At which pressure does the mean nearest-neighbour distance of MnWSb2 (P-3m1) reach 2.755 Å? A deviation of 0.007 Å is allowed. The runs use PBE in VASP. The settings at which a calculation may be performed are restricted to 0, 1.5, 3, 4.5 and 6 GPa.

At 0 GPa, the first run yields 2.773 Å.

So far the result was too high. It is known that pressure usually brings the atoms closer together. That pointed to 1.5 GPa as the next setting. The run gave 2.756 Å. The value is close enough to the target. No further runs are needed.